Which of 8 crystals that contain silicon has a Fermi velocity of 3.380 ×10⁵ m/s, within 0.040 ×10⁵ m/s? The Fermi velocity is calculated with AM05 in VASP 6.6.1, one candidate at a time. Before these calculations, each structure was relaxed with r2SCAN. The candidates, with their known mean atomic mass:

| candidate | mean atomic mass (u) |
|---|---|
| TiTaSiC | 67 |
| NbVSiC | 46 |
| TiMoSiC | 46 |
| ZrVSiC | 46 |
| TiVSiC | 35 |
| TiWSiC | 68 |
| TiCrSiC | 35 |
| HfVSiC | 67 |

The choice is guided by earlier results for crystals that contain silicon: where the mean atomic mass is higher, the Fermi velocity is mostly higher as well. Starting with TiVSiC gives 2.773 ×10⁵ m/s. This is too low, so a crystal with a higher mean atomic mass comes next: TiMoSiC, with 46 u. It gives 3.411 ×10⁵ m/s. This crystal meets the target 3.380 ×10⁵ m/s within the tolerance and ends the search after two runs.